**Finding a target Debye temperature among crystals that contain strontium**

Among 12 crystals that contain strontium, one with a Debye temperature of 726.1 K (tolerance 20.0 K) is wanted. Candidates are calculated singly with PET-OMAD-S in UPET. The table lists the mean nearest-neighbour distance of each candidate, taken from earlier calculations.

<table>
<tr><th>candidate</th><th>structure</th><th>mean nearest-neighbour distance (Å)</th></tr>
<tr><td>BaSrPI</td><td>R3m</td><td>3.17</td></tr>
<tr><td>SrTe</td><td>rock salt</td><td>3.30</td></tr>
<tr><td>SrCaF4</td><td>P4/mmm</td><td>2.40</td></tr>
<tr><td>Sr3Ca3Zn2Au2</td><td>Amm2</td><td>3.08</td></tr>
<tr><td>Sr6SnO8</td><td>Fm-3m</td><td>2.34</td></tr>
<tr><td>SrCa</td><td>P4/mmm</td><td>4.01</td></tr>
<tr><td>SrSi2</td><td>I4_1/amd</td><td>2.60</td></tr>
<tr><td>SrB6</td><td>Pm-3m</td><td>1.89</td></tr>
<tr><td>SrB2C2</td><td>I4/mcm</td><td>1.80</td></tr>
<tr><td>SrLi2GeS4</td><td>I-42m</td><td>2.38</td></tr>
<tr><td>BaSr3S4</td><td>Pm-3m</td><td>3.04</td></tr>
<tr><td>SrPb3S4</td><td>Pm-3m</td><td>2.96</td></tr>
</table>

In earlier results for crystals that contain strontium, the Debye temperature is mostly lower where the mean nearest-neighbour distance is larger. The search relies on this within these crystals.

First, SrPb3S4 is calculated, giving a Debye temperature of 225.7 K. Below the target, so the search turns to a smaller mean nearest-neighbour distance. SrB2C2, at 1.80 Å, yields 721.7 K. This is the crystal the search was looking for.